## The strain along [0001] under uniaxial stress required for a prescribed mean nearest-neighbour distance in Al3Ga2InN6 (P3m1)

This search targets a mean nearest-neighbour distance of 1.937 Å (within 0.001 Å) for Al3Ga2InN6 (P3m1) by varying the strain along [0001] under uniaxial stress. All runs use PET-OMat-S in UPET 0.3.1. For this question I was limited to -3, -2, -1 and 0 %.

I start at 0 % and obtain 1.940 Å. At this point my result was too high. It is known that stretching a crystal usually moves its atoms apart, so the next setting I chose was -2 %, and it yielded 1.927 Å.

Since the results at -2 % and 0 % bracket the target, I choose -1 %, between them, and obtain 1.933 Å. I could not find a setting that reaches 1.937 Å within the tolerance. The neighbouring settings -1 % and 0 % bracket the target, yet both miss it. I report 0 % as the closest, at 1.940 Å, and a straight line between the two results crosses the target at roughly -0.4 %.